# Finding the share of O replaced by S that gives Al4CO4 (Cmc2_1) a chosen maximum gap near the Fermi level

Which share of O replaced by S gives Al4CO4 (Cmc2_1) a maximum gap near the Fermi level of 5.542 eV? A deviation of up to 0.100 eV is accepted. The maximum gap near the Fermi level is calculated with HSE12 in VASP. All crystal structures had been relaxed with HSE06 before these calculations. The choice of setting is limited to 0, 3.12, 6.25 and 12.5 %.

The first run, at 12.5 %, gives 3.341 eV. The result is too low, and the first run sat at the edge of the range. So only one direction is left. Running 6.25 % gives 3.664 eV. The step helped but fell short. Continuing to 0 % gives 5.594 eV. The target is 5.542 eV, and this result lies within the tolerance. We stop here.